The task is to find, among 14 crystals that contain gallium, one with a density of 5.6 g/cm³, within 0.1 g/cm³. Candidates are calculated one after another with PBE in the unnamed code. The mean atomic mass of each candidate is already known and is listed below.

<table>
<tr><th>candidate</th><th>structure</th><th>mean atomic mass (u)</th></tr>
<tr><td>GaBSb2</td><td>P-4m2</td><td>81.0</td></tr>
<tr><td>GaN</td><td>P-3m1</td><td>41.9</td></tr>
<tr><td>Ga3InN</td><td>Pm-3m</td><td>67.6</td></tr>
<tr><td>GaAs2</td><td>P6_3/mmc</td><td>73.2</td></tr>
<tr><td>GaN</td><td>Fd-3m</td><td>41.9</td></tr>
<tr><td>GaSi</td><td>Cmcm</td><td>48.9</td></tr>
<tr><td>Ga3As</td><td>P6/mmm</td><td>71.0</td></tr>
<tr><td>LiGaO</td><td>P4/mmm</td><td>30.9</td></tr>
<tr><td>Ga2F3</td><td>P-3m1</td><td>39.3</td></tr>
<tr><td>GaBiSe4</td><td>P2/m</td><td>99.1</td></tr>
<tr><td>Ga4SeS</td><td>P4/mmm</td><td>65.0</td></tr>
<tr><td>Ga3IrRu</td><td>P6/mmm</td><td>100.5</td></tr>
<tr><td>AlGa2As3</td><td>I-4m2</td><td>65.2</td></tr>
<tr><td>Ga2As3</td><td>R-3c</td><td>72.8</td></tr>
</table>

For crystals that contain gallium, earlier results suggest that the density is mostly higher where the mean atomic mass is higher. We use this as a guide.

First, AlGa2As3 is calculated, with a result of 4.6 g/cm³.

Since the result is below the target, the next candidate should have a higher mean atomic mass. We choose GaBSb2 (81.0 u), which gives 5.7 g/cm³.

This crystal therefore meets the target of 5.6 g/cm³, and the search is complete.